Finding the pressure at which GeSn2 (P-3m1) reaches a target lattice parameter c

This section seeks the pressure that brings the lattice parameter c of GeSn2 (P-3m1) to 10.64 Å, within 0.01 Å. The calculations are done with r2SCAN in VASP 6.6.1. Only the settings 0, 1.5, 3 and 4.5 GPa were available for the runs.

With 0 GPa as the first setting, the result is 10.90 Å. It is known that pressure usually shortens the lattice parameters. With the present value too high, the next run therefore uses 3 GPa, which yields 10.72 Å.

According to a linear estimate from the last two runs, the target lies near 4.3 GPa. The closest available setting, 4.5 GPa, gives 10.64 Å. With this value inside the tolerance, the search is complete after three runs.

The table below lists all runs described above, in the order in which they were carried out.

<table>
<tr><th>pressure (GPa)</th><th>c (Å)</th></tr>
<tr><td>0</td><td>10.90</td></tr>
<tr><td>3</td><td>10.72</td></tr>
<tr><td>4.5</td><td>10.64</td></tr>
</table>